Target: a density of 3.67 g/cm³ ± 0.01 g/cm³ for Si7GeC8 (R3m). The setting varied is biaxial strain in the (0001) plane, and each run is an r2SCAN+rVV10 calculation in the unnamed code. The available settings are limited to -0.8, 0, +0.8 and +1.6 %.

The search begins at +1.6 %, which yields 3.51 g/cm³. The value so far is too low. Since stretching a crystal usually lowers its density, the next run used 0 %, which gave 3.61 g/cm³. The last two runs, joined by a straight line, point to about -0.96 %. Taking the nearest available setting, -0.8 %, gives 3.67 g/cm³. This is within the tolerance of the target, so the search ends here.